## Selection of a crystal by work function from films that contain germanium

This search looked for a crystal among 11 films that contain germanium whose work function came to 3.258 eV within 0.040 eV, calculating each candidate in turn with PBEsol in VASP.

Earlier calculations had already given the mean nearest-neighbour distance of every candidate. These values were as follows.

<table>
<tr><th>candidate</th><th>crystal structure</th><th>film</th><th>mean nearest-neighbour distance (Å)</th></tr>
<tr><td>Pd6Si2Ge(10-10)</td><td>P-62m</td><td>22.7 Å</td><td>2.435</td></tr>
<tr><td>CaPd2GeAs(100)</td><td>–</td><td>9 Å, Ge at the surface</td><td>2.586</td></tr>
<tr><td>Si4GeC(010)</td><td>Imm2</td><td>7.3 Å</td><td>2.137</td></tr>
<tr><td>YTiGe(100)</td><td>P4/nmm</td><td>4.0 Å</td><td>2.684</td></tr>
<tr><td>MnFeGe4(100)</td><td>I422</td><td>11.7 Å</td><td>2.416</td></tr>
<tr><td>Ti2SiGe(010)</td><td>C2/m</td><td>3.6 Å</td><td>2.627</td></tr>
<tr><td>AlRu2Ge2(001)</td><td>–</td><td>7 Å, Ge at the surface</td><td>2.570</td></tr>
<tr><td>ZnCoRuGe(110)</td><td>F-43m</td><td>6.2 Å</td><td>2.466</td></tr>
<tr><td>WSiGe(110)</td><td>I4mm</td><td>9.2 Å</td><td>2.544</td></tr>
<tr><td>SrNi2Ge2(101)</td><td>I4/mmm</td><td>11.5 Å</td><td>2.445</td></tr>
<tr><td>TaPt4Si2Ge(100)</td><td>–</td><td>7 Å, Ta at the surface</td><td>2.445</td></tr>
</table>

Earlier results for films that contain germanium had shown that those with a larger mean nearest-neighbour distance mostly had a smaller work function. This guided the choice of candidates.

The first candidate was WSiGe(110), with a work function of 4.438 eV. The result exceeded the target, and YTiGe(100), whose mean nearest-neighbour distance was 2.684 Å, was chosen for its larger mean nearest-neighbour distance. It gave 3.236 eV. The result matched the target of 3.258 eV within the tolerance, so this crystal was the one sought.